We want the volume per atom of Al8Ga2Sb5AsP4 (C2) at 24.60 Å³, within 0.04 Å³, and need the biaxial strain in the (001) plane that gets us there. Method: r2SCAN, program: VASP. The available settings are limited to -1, 0, +1 and +2 %, and the answer must be sought among these.

At +2 % the first run comes out at 25.41 Å³. The value so far is too high. Since stretching a crystal usually gives it more volume, the next run uses 0 %, which gives 24.90 Å³. Going by a linear estimate, about -1.2 %. The nearest setting is -1 %, giving 24.63 Å³. That matches 24.60 Å³ within the tolerance. Search finished.